# Matching a wanted minimum direct gap within crystals of two elements

The aim is to find, among 9 crystals of two elements, a crystal with a minimum direct gap of 0.30 eV, accepted within 0.07 eV. Each candidate is calculated separately with optPBE-vdW, using VASP. The following table gives the volume per atom of the candidates, as obtained in earlier calculations.

| candidate | structure | volume per atom (Å³) |
|---|---|---|
| ZnS | R3m | 20.4 |
| Te2C | P4_2/mnm | 39.1 |
| PbS2 | Fd-3m | 27.3 |
| ZnS | P3m1 | 20.4 |
| BN | wurtzite | 6.0 |
| SnS2 | Fd-3m | 24.4 |
| ZnS | P6_3mc | 20.4 |
| SiGe | R-3m | 22.2 |
| SnI3 | R-3 | 50.4 |

Among crystals of two elements, a larger volume per atom has mostly gone with a smaller minimum direct gap in earlier results. This trend guides the choice of candidates. The first crystal to be calculated is ZnS (P6_3mc), and the result is 1.99 eV. To bring the value down, the next candidate should have a larger volume per atom. The choice is PbS2, at 27.3 Å³, which gives 0.26 eV. The search is complete after two runs, because this crystal matches the target within the tolerance.